The task is to find, among 10 crystals of space group R3m, one with an effective electron mass of 0.37 mₑ to within 0.01 mₑ. I run PBE+D3 in CP2K for one candidate after another. Before these calculations, I relaxed the crystal structures with PBE.

The table gives the minimum direct gap of each candidate, taken from earlier calculations.

```
candidate   minimum direct gap (eV)
Al5As4P                       1.896
Al4AsP3                       2.251
Sn4SeS7                       0.965
Li2ZnCdP2                     0.842
Ge2SiN4                       1.873
Cd5SeS4                       0.658
Mg5SeS4                       2.499
Zn5SeS4                       1.457
Si4SnC5                       2.719
Mg2Zn5Te6S                    0.670
```

For crystals of space group R3m, earlier results link a larger minimum direct gap to a larger effective electron mass in most cases. I pick candidates with this in mind.

I start with Mg5SeS4, which gives 0.23 mₑ.

Since this falls short, the next candidate should have a larger minimum direct gap. I choose Si4SnC5, at 2.719 eV, and get 0.37 mₑ.

This is the crystal I was looking for, so the search ends here.